The question here is which share of O replaced by S brings the formation energy of MgZnCdO3 (Cmc2_1) to −0.96 eV/atom, within 0.04 eV/atom. We answer it with SevenNet-l3i5 calculations in SevenNet 0.13.0. Only 0, 16.7, 66.7, 83.3 and 100 % are available as settings for the runs.

A first calculation at 83.3 % yields −1.03 eV/atom. It is too low so far, but one run alone cannot tell us which way to move. A second run at 16.7 % gives −1.47 eV/atom. The last two runs, joined by a straight line, reach the target at roughly 94 %. So the next run is at 100 %, the nearest setting available, giving −0.94 eV/atom. That is within the tolerance, so the search ends here after three runs.